### Finding the biaxial strain in the (100) plane that gives Al2CoNi (P4/mmm) the wanted maximum zone-centre phonon frequency without LO shift

I looked for the biaxial strain in the (100) plane that brings the maximum zone-centre phonon frequency without LO shift of Al2CoNi (P4/mmm) to 340.9 cm⁻¹, within 2.0 cm⁻¹, using EAM in LAMMPS. For reference, the setup only allows runs at -1.2, 0, +1.2 and +2.4 %.

Starting at 0 %, the result is 362.9 cm⁻¹. Too high. With only one point it isn't clear which way to move, so I tried +1.2 % next and got 352.8 cm⁻¹. A straight-line fit to the last two runs points to about +2.6 %. The nearest setting is +2.4 %, with a result of 341.2 cm⁻¹. That sits within the tolerance of the target, so no further runs are needed. Total: three runs.